The question here is which of 15 films with (110) faces has an electron affinity of 4.641 eV, within 0.100 eV. The electron affinity is calculated for one candidate at a time with PBEsol in VASP 6.6.1.

From earlier calculations, the band gap is available for every candidate. These values appear in the table that follows.

```
candidate	crystal structure	film	band gap (eV)
LiH(110)	rock salt	9.9 Å	2.69
SrMgSe2(110)	P4/mmm	5.9 Å	1.45
Rb2IBr(110)	P4/mmm	14.2 Å	4.01
InSb(110)	zinc blende	11.5 Å	0.56
Ba2YTaO6(110)	Fm-3m	8.9 Å	2.27
YSc4N5(110)	C2/m	9.1 Å	0.55
NaSi2N3(110)	Cmc2_1	4.8 Å	2.81
Pb5Se4S(110)	I4/mmm	12.1 Å	0.84
ZrSnS4(110)	Imma	10.3 Å	1.10
SiCO4(110)	C222_1	4.4 Å	6.29
TiSiO4(110)	Imm2	9.7 Å	0.85
GaCuSe2(110)	I-42d	9.8 Å	1.06
VCrO4(110)	Cmcm	13.8 Å	0.18
MgO(110)	rock salt	22.3 Å	2.18
PbTe(110)	rock salt	11.5 Å	0.24
```

For films with (110) faces, earlier results indicate that a larger band gap usually comes with a smaller electron affinity. The search uses this as a guide.

Starting with Ba2YTaO6(110), the calculation gives 3.033 eV. Since the value is too low, a crystal with a smaller band gap is chosen next. This is VCrO4(110), with 0.18 eV, and it gives 4.699 eV. At 4.699 eV, the result for VCrO4(110) meets the target. In all, two runs were needed.